## Which of the crystals of space group I4mm has the wanted maximum zone-centre phonon frequency without LO shift

The aim is to find, among 9 crystals of space group I4mm, one whose maximum zone-centre phonon frequency without LO shift comes to 667.45 cm⁻¹, within 20.00 cm⁻¹. I ran PBEsol in the unnamed plane-wave code for one candidate at a time. The table below gives the known mean atomic mass of every candidate.

| candidate | mean atomic mass (u) |
|---|---|
| MoSiC | 45.35 |
| WSiO5 | 41.70 |
| ZrHfTiN3 | 59.93 |
| AlNiAg | 64.52 |
| Ti2NbCN2 | 38.11 |
| TaCrN2 | 65.24 |
| CaZn3Ga | 61.19 |
| MoSiGe | 65.55 |
| TiWGe | 101.45 |

Earlier results show that, among crystals of space group I4mm, a higher mean atomic mass mostly goes with a lower maximum zone-centre phonon frequency without LO shift. This guided which candidate I tried next. For the first candidate, CaZn3Ga, I obtained 221.50 cm⁻¹. Too low. I picked Ti2NbCN2 next, with a lower mean atomic mass of 38.11 u, and obtained 669.56 cm⁻¹. This crystal is the one I was looking for, so the search ends here.